Our task is to find, among 10 crystals of space group Fm-3m, a crystal whose density of states near the Fermi level is 1.20 states/eV per atom, within 0.02 states/eV per atom. Each candidate is calculated in turn with PBE, using Elk 10.4.9. Before any calculation, we already know the mean atomic mass of each candidate, as listed below.

```
candidate  mean atomic mass (u)
CoCu3                     62.39
Ca3Mg                     36.13
Rb2WCl6                   63.05
K2WCl6                    52.75
Cs2WCl6                   73.60
Cu3Ru                     72.93
NiCu3                     62.33
Ca3Cd                     58.16
TaNb3                    114.92
Tl2WCl6                   89.48
```

For crystals of space group Fm-3m, earlier results suggest that mean atomic mass and density of states near the Fermi level mostly rise together. A candidate with a higher mean atomic mass is therefore likely to have a higher density of states near the Fermi level, and we choose accordingly.

Starting with Rb2WCl6, we obtain 1.34 states/eV per atom.

The value lies above the target. Moving to a lower mean atomic mass, we calculate K2WCl6, whose mean atomic mass is 52.75 u, and get 1.24 states/eV per atom.

Too high, then, and so the next candidate should have a lower mean atomic mass. We take Ca3Mg (36.13 u) and find 1.20 states/eV per atom.

The search is finished, since this crystal comes close enough to 1.20 states/eV per atom. It took three runs.